## Search over biaxial strain in the (001) plane for a given band gap of SrTiO3 (P4mm)

Aim: find the biaxial strain in the (001) plane at which the band gap of SrTiO3 (P4mm) reaches 2.23 eV, within 0.01 eV. Calculations with r2SCAN in the unnamed code answer this. The available settings are -0.8, 0, +0.8 and +1.6 %. No other setting can be run.

The first run, at 0 %, gives 2.28 eV.

Above the target. One point gives no direction. Second run at +0.8 %: 2.23 eV. The result is close enough to the target. No further run is needed.